The task is to find, among 11 single layers, a crystal whose electron affinity is 3.09 eV to within 0.07 eV. Each candidate is calculated separately using GPAW 26.7.0 with SCAN. The crystal structures used here had already been relaxed with PBE+D3(BJ) before I ran these calculations.

The table below gives the band gap of each candidate, as known from earlier calculations.

| candidate | band gap (eV) |
|---|---|
| SiS2 | 3.679 |
| ZrHfS4 | 1.428 |
| PtSe2 | 1.612 |
| WS2 | 1.969 |
| MoS2 | 1.863 |
| WSe2 | 1.719 |
| HfTiS4 | 0.656 |
| ZrS2 | 1.456 |
| Cu2WS4 | 1.770 |
| GaSe | 2.452 |
| InTe | 1.823 |

Earlier results for single layers indicate that the electron affinity tends to be smaller when the band gap is larger, so I chose candidates with this in mind.

Starting with ZrS2, I get 5.30 eV for the electron affinity.

The value is above the target. I therefore chose SiS2, with its larger band gap of 3.679 eV, and got 3.11 eV.

This crystal meets the target of 3.09 eV, and I stopped the search here.